Calculations with HSE06@PBE in GPAW are made one candidate at a time to find which of 10 crystals of space group Imm2 that contain tellurium has a band gap of 0.55 eV, within 0.04 eV. Prior to these calculations, the structures were relaxed with PBEsol.

Each candidate is listed below with its mean atomic mass, which is already known.

| candidate | mean atomic mass (u) |
|---|---|
| ZnHgSnTe3 | 127.91 |
| Zn2HgTe2Se | 110.92 |
| Cd4HgTe5 | 128.82 |
| MgZn2Te2Se | 81.54 |
| Cd3TeSeS | 95.98 |
| Zn5TeSe2S2 | 67.66 |
| MgZn2Te3 | 89.64 |
| Cd3Te2S | 104.08 |
| Mg6Zn2Te7Se | 78.05 |
| MgCd2Te3 | 105.32 |

Earlier results for crystals of space group Imm2 that contain tellurium show that a higher mean atomic mass mostly comes with a smaller band gap. This trend guides the choice of candidates. The search starts with MgZn2Te2Se, which gives 2.08 eV. Too high. Moving to a higher mean atomic mass, the next candidate is ZnHgSnTe3 (127.91 u), with a result of 0.57 eV. This crystal therefore meets the criterion, and the search stops after two runs.